The aim is to find, among 11 point defects in crystals that contain carbon, one whose change in volume per atom is -1.023 % within 0.100 %. Candidates are done one at a time, with PET-OMAD-S+D3(BJ) in UPET.

Earlier calculations provide the distance to the site's neighbours of every candidate. The table shows them.

| candidate | crystal structure | defect | mean distance to neighbours (Å) |
|---|---|---|---|
| SiSnC2 | P3m1 | 12.5% B | 1.84 |
| Si5SnC6 | R3 | N-doped, cell of 24 atoms | 1.97 |
| GeC | P3m1 | Ga-doped, cell of 30 atoms | 2.01 |
| SiC | P6_3mc | 25% N, −1.5% biaxial strain in the (0001) plane | 1.88 |
| GeSiC2 | P-6m2 | N-doped, cell of 36 atoms | 1.80 |
| Ti4GeC3 | P-43m | Sb-doped, cell of 32 atoms | 2.53 |
| Ta2NbVC2 | P3m1 | 16.7% Ti | 2.10 |
| Si7Ge2C3 | Cm | Bi-doped, cell of 36 atoms | 2.58 |
| Si7Ge6C | R3 | Al-doped, cell of 28 atoms | 2.41 |
| Mg2C | antifluorite | Ag-doped, cell of 24 atoms | 2.44 |
| TiSiC2 | P6_3mc | 25% Sb | 2.09 |

Earlier results on point defects in crystals that contain carbon give a trend. Where the distance to the site's neighbours is larger, the change in volume per atom is mostly larger. The choice of candidate follows it.

The first candidate is Ta2NbVC2 with 16.7% Ti. Its change in volume per atom comes out at 0.585 %. This is above the target. A candidate with a smaller distance to the site's neighbours is needed, and SiC with 25% N (1.88 Å) is chosen. It gives -1.043 %. This crystal matches the target. The search ends after two runs.